Calculations with PBE in VASP 6.6.1 were run to find the biaxial strain in the (11-20) plane that brings the mean nearest-neighbour distance of Li3Al2 (R-3m) to 2.741 Å, within 0.001 Å. At present, runs can be set up at 0, +1.2, +2.4 and +3.6 % only.

The first run, at +2.4 %, gives 2.743 Å.

Because stretching a crystal usually moves its atoms apart, a value that is too high calls for a move toward +1.2 %. The run there gives 2.736 Å.

Neither +1.2 % nor +2.4 % comes within the tolerance, although their results enclose 2.741 Å and no setting lies between them. Of the two, +2.4 % is closer, with 2.743 Å. Interpolating linearly gives about +2.1 % as the point where 2.741 Å would be reached.